To determine the biaxial strain in the (0001) plane that gives K4ZnAs2 (R-3m) a minimum direct gap of 1.39 eV (within 0.01 eV), I performed calculations with HSE06@PBE in GPAW. The crystal structures used here had previously been relaxed with PBEsol. Calculations are available only at the following settings: -1, 0, +1 and +2 %.

The run at 0 %, with which I began, gives 1.46 eV. Being above the target, this result calls for a second run to establish the direction. At +1 % I obtain 1.42 eV.

From the last two runs, a linear estimate puts the target at roughly +1.8 %. At +2 %, the nearest available setting, the result is 1.39 eV. The result falls within the tolerance, and three runs were enough to reach it.